Which of 9 crystals that contain gallium has a volume per atom of 21.0 Å³ within 0.7 Å³? The volume per atom is calculated with MACE-MPA-0+D3(BJ) in MACE, one candidate at a time. The table gives the known mean atomic mass of each candidate.

| candidate | mean atomic mass (u) |
|---|---|
| AlGa2AsP2 (P3m1) | 51 |
| Ga4TeSe2S (Cm) | 75 |
| AlGaInSb3 (Cm) | 96 |
| GaInP2 (Pmn2_1) | 62 |
| Ga3InSe2S2 (P3m1) | 68 |
| ScGa3O6 (R3) | 35 |
| Ga2In2TeSe3 (P3m1) | 92 |
| AlGa4N5 (I-4m2) | 38 |
| AlGa2P3 (P3m1) | 43 |

For crystals that contain gallium, earlier results indicate that the volume per atom is mostly larger where the mean atomic mass is higher. This guides the choice.

For the first candidate, Ga4TeSe2S, the volume per atom is 24.9 Å³.

Too high. The next candidate has a lower mean atomic mass: GaInP2, at 62 u, gives 23.0 Å³.

The straight line through the last two results reaches the target near a mean atomic mass of 48 u. The nearest candidate left is AlGa2AsP2 (51 u), with 21.0 Å³.

This is the crystal sought, and the search ends.